The search covered 10 crystals that contain iridium, and the aim was a Fermi velocity of 3.55 ×10⁵ m/s, within 0.09 ×10⁵ m/s. The Fermi velocity was obtained for each candidate in turn with LDA in VASP 6.6.1. Before these calculations, the structures had been relaxed with a different method, PBEsol.

The values of the mean atomic mass, known in advance for each candidate, are collected below.

\begin{tabular}{lrr}
\hline
candidate & structure & mean atomic mass (u) \\
\hline
CuIr & P4/mmm & 127.88 \\
IrRu & C2/m & 146.64 \\
Mn2CoIr & C2/m & 90.26 \\
LiIr3 & Imm2 & 145.90 \\
CuIr2 & fluorite & 149.33 \\
Co3Ir & P-6m2 & 92.25 \\
Mn2IrGe & F-43m & 93.68 \\
VIr3 & I4/mmm & 156.90 \\
AlCoCuIr & I-4m2 & 85.42 \\
AlIr & CsCl type & 109.60 \\
\hline
\end{tabular}

The selection was guided by earlier results for crystals that contain iridium, in which the Fermi velocity was mostly higher where the mean atomic mass was higher. The first crystal calculated was VIr3. Its Fermi velocity came out at 4.18 ×10⁵ m/s. As the value was above the target, LiIr3 was calculated next, having a lower mean atomic mass, 145.90 u. It gave 4.35 ×10⁵ m/s. The result for LiIr3 moved away from the target, against the rule of thumb, so the mean atomic mass was not all that counted. The search went on. Since the result was too high, the search moved to CuIr, a crystal with a lower mean atomic mass of 127.88 u. Its value was 3.51 ×10⁵ m/s. The crystal examined last was accordingly the one being looked for.